At what biaxial strain in the (001) plane does the strain normal to the plane of In3Ag (I4/mmm) come to 1.544 % within 0.300 %? I determined this with PBEsol calculations in VASP. The available runs cover -2, -1, +1 and +2 % and nothing in between.

I start at +2 % and get −1.580 %. At this point the value was too low, and it is known that a crystal that is stretched in a plane usually gets thinner across it. Following that, I tried +1 %, which gave −0.803 %. By a linear estimate from the last two runs, the target lies near −2.0 %. I run the closest available setting, −2 %, and get 2.238 %. The linear estimate from the last two points is −1.3 %. I take −1 % as the nearest available setting. It gives 0.869 %. The search ends without a match. The target, 1.544 %, falls between the results for the neighbouring settings −2 % and −1 %, and neither of them is close enough. I list −1 % as the nearest, with 0.869 %. Interpolating linearly between the two, I would expect the target at about −1.5 %.